## Which biaxial strain in the (010) plane gives Nb2O5 (Pmmn) the wanted band gap

Here I determine the biaxial strain in the (010) plane at which Nb2O5 (Pmmn) reaches a band gap of 1.948 eV, within 0.010 eV, by calculation with PBEsol in Quantum ESPRESSO. Runs are only possible at -3, -2, -1 and 0 %.

At -1 % I obtain 2.088 eV.

This is too high, and one run does not tell me which way to go, so I try -3 %. It gives 1.944 eV.

That is close enough to the target of 1.948 eV, and I stop.